The task is to find, among 15 crystals that contain silicon, a crystal with a minimum direct gap of 1.19 eV give or take 0.10 eV. We work through the candidates one by one, using PBE in VASP.

Here are the values of formation energy for the candidates, known from earlier calculations.

```
candidate	structure	formation energy (eV/atom)
CaGa2Si2O8	P-3c1	-2.5348
K2SiO3	C2/c	-2.1204
WSiGeS6	P2	-0.2021
YScSi2O7	C2/m	-3.2137
TiSiO4	Fmmm	-2.9025
MgSiO3	R32	-2.6151
SnSiO4	P-3m1	-1.8403
Si7Ge	R3m	0.0083
LuInSi2O7	C2	-2.7241
TiSiO4	Pmma	-2.9079
Mg4SiGeO8	I-4	-2.5502
Si4GeSnN8	R3m	-0.4578
Si2GeSn3O12	P1	-1.8490
MgSiAs2	I-42d	-0.3132
K2HgSiSe4	I-4	-0.7601
```

When choosing among crystals that contain silicon, it helps that a higher formation energy has mostly gone with a smaller minimum direct gap in earlier results for such crystals. We let this guide the search.

Our first calculation is for Mg4SiGeO8, with a result of 3.59 eV. The result is above the target. We therefore move to a higher formation energy and try Si4GeSnN8 (-0.4578 eV/atom), which gives 2.18 eV. That is too high, so next we take a crystal with a higher formation energy: Si7Ge, whose formation energy is 0.0083 eV/atom. It gives 1.25 eV. This is the crystal that meets the target, found after three runs.